To settle which strain along [100] under uniaxial stress yields a volume per atom of 16.075 Å³ for ZnHgO2 (Cmmm), within 0.010 Å³, a series of PBE calculations was run in VASP. Runs are available at 0, +1.2, +2.4 and +3.6 % and at no other settings.

The first run, at 0 %, gives 15.923 Å³.

It is known that stretching a crystal usually gives it more volume. Since the value found so far is too low, the search shifts accordingly to +1.2 %, where the result is 16.000 Å³.

Fitting a straight line to the last two points puts the target near +2.4 %. At +2.4 %, the nearest setting available, the result is 16.076 Å³.

That is within the tolerance, so the search ends there, after three runs.